This search asks at which biaxial strain in the (100) plane the volume per atom of W2MoSi6 (C222) reaches 13.288 Å³, within 0.030 Å³. PBEsol calculations in VASP answer it. Runs exist only at the following settings: -1.6, -0.8, 0, +0.8 and +1.6 %.

A first run at +0.8 % returns 13.458 Å³.

So far the result is too high. Because stretching a crystal usually gives it more volume, the next run uses 0 % and obtains 13.297 Å³. The result is close enough to the target, and no further run is needed.